Question: at which pressure does the density of Sc2BeP2S (P-6m2) reach 2.696 g/cm³, within 0.010 g/cm³? Calculations with r2SCAN in VASP are used to find out. We can set up runs at 0, 1.5, 3 and 6 GPa and at no other setting.

First run at 1.5 GPa: 2.556 g/cm³.

So far the value is too low. Known from physics: pressure raises the density. Next run uses 3 GPa and gives 2.607 g/cm³.

On a linear estimate the target lies at about 5.6 GPa. The closest setting that can be run is 6 GPa: 2.703 g/cm³.

Close enough to 2.696 g/cm³. Stopped after three runs.